For W2MoSi6 (C2/m), runs with PBE in VASP search for the strain along [001] under uniaxial stress that brings the mean nearest-neighbour distance to 2.6089 Å, within 0.0004 Å. Sampling is restricted to -1.2, 0, +1.2 and +2.4 %, with nothing in between.

Starting at 0 % yields 2.6062 Å.

With the value below target and no direction yet known, a run at −1.2 % follows and yields 2.6086 Å.

The target of 2.6089 Å is met within the tolerance, and the search is complete after two runs.